For VAlBi (P3_112), runs with PBE in VASP search for the share of Bi replaced by Sb that brings the formation energy to 0.183 eV/atom, within 0.020 eV/atom. Sampling is restricted to 0, 33.3, 66.7 and 100 %, with nothing in between.

Starting at 100 % yields -0.087 eV/atom. With the first run at a limit of the range and its value too low, the remaining choices all lie on one side. The run at 33.3 % yields 0.124 eV/atom. From the last two results, a straight line suggests roughly 15 %. The nearest choice is 0 %, which gives 0.220 eV/atom. The search ends without a match. Results for 0 % and 33.3 %, which are neighbours among the available settings, lie on either side of 0.183 eV/atom, yet both fall outside the tolerance. The nearer one is 0 %, with 0.220 eV/atom. Linear interpolation puts the target at roughly 13 %.